**Finding the pressure that gives TiWS4 (Imma) the wanted change in volume per atom**

Task: find the pressure at which the change in volume per atom of TiWS4 (Imma) reaches −6.9 %, within 0.6 %. Each trial is an r2SCAN calculation in the unnamed plane-wave code. The settings that can be run are 5, 10, 15 and 20 GPa, and nothing in between.

Starting at 15 GPa, the result is −14.9 %.
With the result below the target and only one run done, the direction is unclear. A run at 20 GPa gives −17.9 %.
Next, a linear estimate from the last two runs gives about 1.7 GPa, so the run is made at 5 GPa. It gives −6.5 %.
The target of −6.9 % is now met within the tolerance, and the search is complete.